# Finding the biaxial strain in the (0001) plane at which ZnGeO3 (R3c) reaches a target strain normal to the plane

At which biaxial strain in the (0001) plane does the strain normal to the plane of ZnGeO3 (R3c) reach 1.44 %, within 0.10 %? This section answers the question with PET-MAD-S 1.6 calculations in UPET. Calculations are available only at -2, -1, +1 and +2 %.

The first run, at +1 %, gives -0.71 %. So far the value is too low. It is known that a crystal that is stretched in a plane usually gets thinner across it. The next run accordingly used -2 % and obtained 1.51 %. This lies within the tolerance, and the search ends after two runs. By interpolation between the runs, the setting for exactly 1.44 % is about -1.91 %.